We want to find the biaxial strain in the (100) plane at which the density of PtRhMo2 (Pmm2) reaches 13.46 g/cm³, within 0.02 g/cm³. To answer this, we run calculations with MACE-MPA-0 in MACE. Our runs are limited to the settings -1.6, -0.8, 0, +0.8 and +1.6 %.

We begin with a run at 0 %, which gives 13.57 g/cm³.

So far the result is too high. We know that stretching a crystal usually lowers its density. This points to +0.8 %, which yields 13.46 g/cm³. This lies within the tolerance of the target, so the search ends after two runs.